### Setting the mean nearest-neighbour distance of Si7Ge3 (Imm2) through the share of Ge replaced by C

At what share of Ge replaced by C does Si7Ge3 (Imm2) reach a mean nearest-neighbour distance of 2.18 Å, to within 0.02 Å? I run PET-OMAD-S calculations in UPET to answer that. The available runs cover 0, 33.3, 66.7 and 100 %, with nothing in between.

My first run is at 66.7 %. It gives 2.01 Å. That is too low, and one run does not tell me which way to go, so I make a second run at 0 %. It gives 2.36 Å. From the last two runs, a linear estimate gives about 34 %. The nearest available setting is 33.3 %, and there I get 2.18 Å. That is within the tolerance, and the search stops here.